**Screening crystals of space group Pm-3m by Young's modulus**

The question is which of 8 crystals of space group Pm-3m has a Young's modulus of 381.27 GPa, to within 9.00 GPa. We answer it with PET-MAD-S 1.6 calculations in UPET, one candidate at a time. Earlier calculations report the volume per atom of all candidates, and the table below summarises these values.

```
candidate  volume per atom (Å³)
Hf3CuN4                    11.1
Mg3GaP                     22.7
Mg3GaN                     15.5
Mg3GaAs                    24.8
ZrIn3N4                    12.6
Bi                         34.5
Mg3GaC                     16.7
Ca3AsF3                    22.0
```

Among crystals of space group Pm-3m, a larger volume per atom mostly goes with a lower Young's modulus in earlier results. We use this trend to choose the next candidate. The search begins with ZrIn3N4, which yields 270.68 GPa. Since the result is too low, the next candidate has a smaller volume per atom. For Hf3CuN4 (11.1 Å³), we obtain 386.26 GPa. This crystal is the one sought, and the search ends.